Goal: the biaxial strain in the (0001) plane at which GaIn3Sb2P2 (R3m) has a volume per atom of 29.3 Å³, within 0.1 Å³. Calculations with r2SCAN in the unnamed plane-wave code. Choice of setting is restricted to 0, +1.2, +2.4 and +3.6 %.

First run at 0 %: 28.7 Å³.

Value too low. Because stretching a crystal usually gives it more volume, the search moves to +1.2 %. Result: 29.2 Å³. This lies within tolerance. No further runs are needed.